Required pressure for a given volume per atom of MgO (rock salt)

The question is at which pressure the volume per atom of MgO (rock salt) reaches 8.25 Å³, within 0.05 Å³. I answer it with PBEsol calculations in the unnamed plane-wave code. Only the following settings can be run: -2, -1, 0, 0.9, 2.1, 4.5, 9, 15, 22.5 and 30 GPa.

My first setting was 0 GPa, which gives 9.35 Å³. Status: the value is too high. From physics, pressure lowers the volume per atom. I therefore ran 9 GPa next, which returned 8.89 Å³. A linear estimate from the last two points puts the target near 21.52 GPa. I ran the closest setting, 22.5 GPa, and got 8.35 Å³. That step went the right way but not far enough, so I moved on to 30 GPa. It gives 8.12 Å³. The search ends without a match. Between the neighbouring settings 22.5 GPa and 30 GPa the result crosses 8.25 Å³, but neither run is within tolerance. I record 22.5 GPa as the closest, with 8.35 Å³, and estimate by straight-line interpolation that 8.25 Å³ would be reached at about 25.76 GPa.